**Tuning the density of CaSiO3 (cubic perovskite) by varying the pressure**

The aim of this part was to find the pressure at which the density of CaSiO3 (cubic perovskite) reached 4.22 g/cm³, within 0.01 g/cm³. To answer this, calculations were run with r2SCAN in VASP. We were able to run the calculations at 0, 3, 6 and 9 GPa and at no other settings.

I started at 6 GPa, which gave 4.32 g/cm³.

At this point the value was too high. From physics, pressure raises the density. Following this, 0 GPa was run next and gave 4.22 g/cm³.

As this was close enough to 4.22 g/cm³, the search was finished.